Which of 11 crystals of space group P4/mmm that contain oxygen has a maximum zone-centre phonon frequency without LO shift of 589.40 cm⁻¹, within 20.00 cm⁻¹? The maximum zone-centre phonon frequency without LO shift is calculated for one candidate at a time with PBE in VASP. For each candidate, the bulk modulus is already known from earlier calculations:

| candidate | bulk modulus (GPa) |
|---|---|
| BaCaSn2O6 | 140.5 |
| Sr2ZrHfO6 | 158.2 |
| CaZrAl2O6 | 196.7 |
| Ba2ScBiO6 | 113.9 |
| LiAgO | 77.3 |
| TiPbTeO2 | 87.4 |
| SrTiAl2O6 | 183.9 |
| BaCaHf2O6 | 161.7 |
| CaTiSeO2 | 105.9 |
| Sr2TiSnO6 | 155.0 |
| Mg2ZrSnO6 | 156.1 |

In earlier results for crystals of space group P4/mmm that contain oxygen, bulk modulus and maximum zone-centre phonon frequency without LO shift have mostly risen together, a higher bulk modulus going with a higher maximum zone-centre phonon frequency without LO shift. This helps decide which candidate to try. The first candidate is BaCaSn2O6, with a maximum zone-centre phonon frequency without LO shift of 757.37 cm⁻¹. That is too high, so a crystal with a lower bulk modulus comes next: CaTiSeO2, whose bulk modulus is 105.9 GPa. It gives 387.04 cm⁻¹. Joining the last two results with a straight line points to a bulk modulus of roughly 124.8 GPa. Of those left, Ba2ScBiO6, at 113.9 GPa, is nearest. It gives 576.14 cm⁻¹. This crystal is the one that was looked for, so the search ends after three runs.